### The ionisation energy of films that contain lanthanum and the search for a target value

Which of 13 films that contain lanthanum has an ionisation energy of 3.3 eV, within 0.1 eV? To answer this, we run PBEsol calculations in SIESTA 5.4.2, one candidate at a time. Each candidate's band gap is known from earlier calculations. The values are as follows.

| candidate | crystal structure | film | band gap (eV) |
|---|---|---|---|
| LaNbO4(001) | I4_1/a | 14.7 Å | 3.76 |
| KLaHf2O6(100) | I-42m | 8.5 Å | 3.60 |
| La2O3(11-20) | P-3m1 | 9.8 Å | 3.21 |
| BaLaScHfO6(001) | – | 9 Å, Sc at the surface | 3.64 |
| La2LuYO6(11-20) | P3m1 | 5.6 Å | 2.93 |
| BaLaHfBiO6(001) | – | 9 Å, Bi at the surface | 2.60 |
| LaCl3(10-10) | P6_3/m | 13.2 Å | 3.78 |
| LaTaO4(010) | C2/c | 17.1 Å | 3.66 |
| LaNiBi(110) | half-Heusler | 9.4 Å | 0.48 |
| Ba2LaNbO6(010) | C2/m | 9.1 Å | 2.25 |
| LaNbSi2O8(100) | I-4m2 | 10.3 Å | 2.43 |
| LaScO3(10-10) | P6_3/mmc | 12.9 Å | 2.91 |
| LaYO3(11-20) | P-3m1 | 3.8 Å | 3.22 |

Among films that contain lanthanum, a larger band gap mostly goes with a higher ionisation energy, according to earlier results. This guides which candidate I pick next.

For the first candidate, LaTaO4(010), we obtain 6.6 eV. Since the last value is too high, the next candidate is Ba2LaNbO6(010), with a smaller band gap of 2.25 eV. We obtain 4.7 eV. With the result above the target, we turn to a smaller band gap. The candidate LaNiBi(110) has a band gap of 0.48 eV and gives 3.3 eV. The search stops here, after three runs, because this crystal meets the target closely enough.